**Reaching a target minimum direct gap in ZrHfSe4 (single layer) by adjusting the strain along a shortest lattice vector under uniaxial stress**

We want to find the strain along a shortest lattice vector under uniaxial stress at which ZrHfSe4 (single layer) has a minimum direct gap of 0.875 eV, give or take 0.040 eV. To find it, we run HSE06 calculations in VASP 6.6.1. The structures used here come from an earlier relaxation with PBEsol. The available settings are limited to -3, -1.5, 0, +1.5 and +3 %.

The first run, at 0 %, gives 1.096 eV. Since the value is too high and one run shows no direction, we add a run at +3 %. It comes out at 1.191 eV. The last step went the wrong way, so we try -1.5 %, on the other side. It gives 0.960 eV. Drawing a straight line through the last two results, we expect the target near -3.2 %. We take the closest available setting, -3 %, and get 0.762 eV. The target of 0.875 eV sits between the results for -3 % and -1.5 %, two neighbouring settings, but neither comes within the tolerance. The search therefore ends with no setting found. The closer result belongs to -1.5 % at 0.960 eV, and a straight line between the two gives about -2.1 % as the point where the target would be met.